Our goal is a volume per atom of 17.149 Å³ for BaCu2O2 (I4_1/amd), within 0.010 Å³, and the setting we can change is the strain along [100] under uniaxial stress. We find it by running SevenNet-0 calculations in SevenNet. We cannot choose any setting we like here. The only ones we can run are -1, 0, +1 and +2 %.

We begin at +1 %. This first run gives 17.069 Å³. Let us use what we know from physics. The current value is too low, and stretching a crystal usually gives it more volume. That points us toward +2 %, and the calculation gives 17.148 Å³. That result lies within the tolerance, and we can stop here. The search took two runs.